The lattice parameter a of crystals with the rock-salt structure and the choice of a candidate

The aim is to find, among 9 crystals with the rock-salt structure, one with a lattice parameter a of 5.891 Å within 0.040 Å. Candidates are calculated one at a time with r2SCAN+D3(BJ) in VASP 6.6.1. The mean atomic mass is already known for each candidate and is listed below.

```
candidate  mean atomic mass (u)
LiC                        9.48
BaO                       76.66
LaP                       84.94
HgCl                     118.02
SrO                       51.81
AgI                      117.39
LaO                       77.45
SnAs                      96.82
LuS                      103.52
```

Among crystals with the rock-salt structure, a higher mean atomic mass has in earlier results mostly gone with a larger lattice parameter a. The search makes use of this. The calculation for SnAs, the first candidate, gives a lattice parameter a of 5.709 Å. This is too low, so a crystal with a higher mean atomic mass is taken next: LuS, whose mean atomic mass is 103.52 u. It gives 5.326 Å. The result for LuS does not follow the rule of thumb and lies further from the target. Factors other than the mean atomic mass must matter, so the search is continued. Since the result is too low, HgCl is chosen next for its higher mean atomic mass of 118.02 u. The result is 5.902 Å. This crystal is the one sought, and the search ends here.